# Search for a target maximum zone-centre phonon frequency without LO shift among crystals of two elements

Among 12 crystals of two elements, one with a maximum zone-centre phonon frequency without LO shift of 238.3 cm⁻¹ within 20.0 cm⁻¹ is sought. Candidates are calculated one after another using MACE-MPA-0 in MACE 0.3.16.

The volume per atom of every candidate is known from earlier calculations and is given in the following table.

| candidate | volume per atom (Å³) |
|---|---|
| VAu (P4/nmm) | 15.470 |
| Ni3Pd2 (C2/m) | 12.838 |
| ThP2 (P4/nmm) | 21.581 |
| WN (NiAs type) | 9.944 |
| Cr3Si (Pm-3n) | 11.392 |
| Fe4B3 (C2/c) | 8.505 |
| Al3Ge (P6_3/mmc) | 17.016 |
| CaPt2 (cubic Laves) | 19.002 |
| AgSn (WC type) | 22.661 |
| LuSi2 (P6/mmm) | 17.580 |
| TaW6 (C2/m) | 16.327 |
| TaW3 (Pm-3n) | 16.718 |

Among crystals of two elements, a larger volume per atom has in earlier results mostly gone together with a lower maximum zone-centre phonon frequency without LO shift, and the selection follows this relation.

1. For the first candidate, TaW6, the calculation gives 203.5 cm⁻¹.
2. The value lies below the target. The search therefore moves to VAu, with a smaller volume per atom of 15.470 Å³, and obtains 168.1 cm⁻¹.
3. Contrary to the guide, the result for VAu lies further from the target. The volume per atom alone does not decide the outcome, so the search proceeds. Since the result is too low, Ni3Pd2 is chosen next for its smaller volume per atom (12.838 Å³). Its calculation yields 236.2 cm⁻¹.

This crystal is therefore the one sought, and the search ends.